At which strain along [001] under uniaxial stress does the volume per atom of Ga8Sb3As5 (Cm) come to 26.06 Å³, within 0.01 Å³? Calculations with PBE, performed in VASP, are used to answer this. Only the following settings can be evaluated: 0, +0.5, +1 and +1.5 %.

The first run, at +0.5 %, gives 26.13 Å³. The value so far is too high. Since stretching a crystal usually gives it more volume, the next run uses 0 %, which gives 26.06 Å³. This is within the tolerance of the target, and the search ends.